The aim is to find the pressure at which the lattice parameter a of InTlSeS (P4/mmm) reaches 4.1635 Å, to within 0.0030 Å. Calculations with PBE in VASP are used for this. Calculations are restricted to 0, 0.5, 1 and 2 GPa, with no values in between.

At 1 GPa, the first result is 4.1499 Å. The value so far is too low. Since pressure usually shortens the lattice parameters, the next setting is 0 GPa, which gives 4.1803 Å.

A linear estimate from the last two runs puts the target near 0.55 GPa. The closest setting available, 0.5 GPa, gives 4.1643 Å. That is close enough to 4.1635 Å, and the search finishes here.